At which biaxial strain in the (001) plane does the minimum direct gap of CaCdO2 (P4/mmm) reach 2.53 eV, within 0.01 eV? Calculations with HSE06@PBE in GPAW answer this. The geometries come from an earlier relaxation with PBE. Calculations can be done at 0, +1.2, +2.4 and +3.6 % and at no other setting.

At 0 %, the first run gives 2.57 eV. A value that is too high at the outermost setting leaves a single direction open. The search therefore continues with +2.4 % and obtains 2.48 eV.

A linear estimate from the last two runs puts the target at about +1.1 %. The nearest available setting, +1.2 %, gives 2.53 eV. This agrees with 2.53 eV to within the tolerance, and the search is complete.